Finding a crystal with a given change in volume per atom among chlorine-doped crystals

The question is which of 11 chlorine-doped crystals reaches a change in volume per atom of 1.24 %, to within 0.20 %. Each candidate is calculated separately with MACE-MPA-0, using MACE 0.3.16. Earlier calculations give the distance to the site's neighbours of each candidate, as listed below.

```
candidate	crystal structure	defect	mean distance to neighbours (Å)
Ca3SiO5	R3m	Cl-doped, cell of 27 atoms	2.21
ZrSO	P2_13	Cl-doped, cell of 24 atoms	2.93
BaTiO3	Cmm2	Cl-doped, +2.4% biaxial strain in the (110) plane, cell of 30 atoms	2.39
AlAgTe2	I-42d	Cl-doped, cell of 32 atoms	3.16
Sn3PbTe4	Cmmm	Cl-doped, cell of 32 atoms	3.26
MgZnO2	P3m1	Cl-doped, cell of 36 atoms	2.45
Pb3SeS2	I4/mmm	Cl-doped, cell of 30 atoms	3.15
TaVC	P3m1	Cl-doped, cell of 27 atoms	2.35
ZrHfGe2O8	I-4	Cl-doped, cell of 24 atoms	2.29
CaSe	rock salt	Cl-doped, cell of 32 atoms	3.04
MgZn5O6	P3m1	Cl-doped, cell of 36 atoms	2.44
```

The choice is guided by earlier results for chlorine-doped crystals. In these, the crystals with a larger distance to the site's neighbours mostly have a smaller change in volume per atom.

The first candidate is Cl-doped Ca3SiO5. Its change in volume per atom comes out as 4.68 %. Too high. Following the rule of thumb, we pick Cl-doped ZrSO, with a larger distance to the site's neighbours of 2.93 Å. The result is 0.11 %. To raise the result, we choose a smaller distance to the site's neighbours. The candidate Cl-doped MgZnO2 (2.45 Å) gives 3.53 %. The search stops after three runs without a result. According to the results so far and the guiding rule, the distance to the site's neighbours of the wanted crystal should lie between 2.45 Å and 2.93 Å. No candidate left untried lies within this interval. The closest value came from Cl-doped ZrSO: 0.11 %.